Calculations with PBE in GPAW 26.7.0 were used to determine the pressure at which the band gap of Sr2TiSnO6 (Fm-3m) reaches 3.35 eV, within 0.02 eV. No settings other than 0, 5, 10 and 15 GPa were considered in the calculations.

The first run, at 0 GPa, gives 3.08 eV. The extreme setting used first gave too low a value. Consequently, only the settings on one side were left to be tried, and the run with 5 GPa followed, yielding 3.20 eV. The target is estimated at about 11.2 GPa by a straight line through the two latest runs. The nearest setting that can be used is 10 GPa, and it gives 3.31 eV. The last step went the right way but not far enough, so 15 GPa, further on, is taken next. It gives 3.41 eV. Between the neighbouring settings 10 GPa and 15 GPa the result passes through the target 3.35 eV, but neither setting gives a value within the tolerance. A straight line through the two results meets the target at about 12.0 GPa. The closer setting is 10 GPa, with 3.31 eV.